# Which pressure yields the wanted lattice parameter a for Al3SbAsP (P3m1)

At what pressure does Al3SbAsP (P3m1) have a lattice parameter a of 4.0029 Å, within 0.0070 Å? PBE runs in VASP are used to find out. Runs are possible only at 0, 2, 4, 6 and 8 GPa.

Run one: 0 GPa, giving 4.1132 Å. So far the result is too high, and pressure usually shortens the lattice parameters. That points to 4 GPa, which gives 4.0350 Å. The last two results, joined by a straight line, point to about 5.6 GPa. At 6 GPa, the closest setting, the value is 4.0022 Å. This lies within the tolerance. Done in three runs.